Finding the share of As replaced by P that gives ThAsTe (P4/nmm) a chosen Poisson's ratio

Let me now determine at which share of As replaced by P the Poisson's ratio of ThAsTe (P4/nmm) equals 0.3509 to within 0.0010. I calculate it with SevenNet-l3i5, running SevenNet 0.13.0. The runs I have available cover 0, 25, 50 and 75 % and nothing in between.

I begin at 75 %, which gives 0.3655.

My first run used a setting at one end of the range, and the value came out too high. That leaves settings on one side only, so I try 25 % next, which gives 0.3509. The result lies within the tolerance of the target, so I am done after two runs.